## Searching among crystals of four elements for a prescribed mean nearest-neighbour distance

This search targets a mean nearest-neighbour distance of 2.474 Å, within 0.020 Å, among 9 crystals of four elements. Each candidate is calculated separately with HISS in the unnamed code. The following table gives the known mean atomic mass of every candidate.

| candidate | structure | mean atomic mass (u) |
|---|---|---|
| Ti4NiPt3Ge4 | P-43m | 94 |
| Mg2AlAgSe4 | I-42m | 62 |
| KMnAgCl6 | P312 | 46 |
| ZnCu2GeSe4 | I-42m | 73 |
| Cu2ZnSnSe4 | I-4 | 78 |
| Ga2TeSeS | Cc | 76 |
| KLiNb2O6 | R3 | 33 |
| Al2In2P3N | Pmm2 | 49 |
| Mg2ZnNiO4 | Pm | 30 |

For crystals of four elements, a larger mean nearest-neighbour distance has mostly been found together with a higher mean atomic mass, and the selection relies on this.

The first candidate is Ga2TeSeS, with a mean nearest-neighbour distance of 2.371 Å.

The value is too low. Next comes Ti4NiPt3Ge4, with a higher mean atomic mass of 94 u, giving 2.478 Å.

This is the crystal sought, and the search ends after two runs.